This section seeks, among 12 crystals that contain oxygen, a crystal whose refractive index equals 2.012 to within 0.020, with each candidate calculated in turn using r2SCAN+D4 as implemented in the unnamed code. The crystal structures used in these calculations had previously been relaxed with r2SCAN. The band gap of each candidate, known from earlier calculations, is listed in the following table.

| candidate | structure | band gap (eV) |
|---|---|---|
| Lu2O3 | C2/m | 4.386 |
| MgZnO2 | P3m1 | 2.999 |
| SrTe2O6 | Cmcm | 2.567 |
| BiBrO | Pnma | 3.129 |
| Ba2CuAgO3 | Cm | 1.893 |
| Ga2O3 | R-3c | 3.556 |
| MgZn4O5 | C2/m | 2.091 |
| Ba2Ag2O3 | C2/m | 2.136 |
| AlAgO2 | R-3m | 1.866 |
| AlPO4 | I-4 | 6.500 |
| Al2O3 | C2/m | 5.576 |
| Mg5Zn2O7 | C2/m | 3.741 |

The choice of candidates is guided by earlier results for crystals that contain oxygen, in which the refractive index is mostly lower where the band gap is larger. For the first candidate, MgZn4O5, the result is 2.084. Since this is too high, a crystal with a larger band gap is taken next: SrTe2O6, with a band gap of 2.567 eV, which gives 2.027. With this result, the crystal in question is identified as the one that was sought, after two runs in total.